The question is what share of Te replaced by Se brings the density of CdTe (zinc blende) to 5.568 g/cm³, give or take 0.007 g/cm³. It is settled by r2SCAN calculations in the unnamed plane-wave code. Runs are possible only at 0, 25, 50, 75 and 100 %.

At 25 %, the first calculation gives 5.634 g/cm³. That is too high, and one run does not show which way to go. A second run at 75 % gives 5.564 g/cm³.

That meets the target of 5.568 g/cm³ within the tolerance, so no further runs are needed. An interpolation between the runs gives about 72.1 % for exactly 5.568 g/cm³.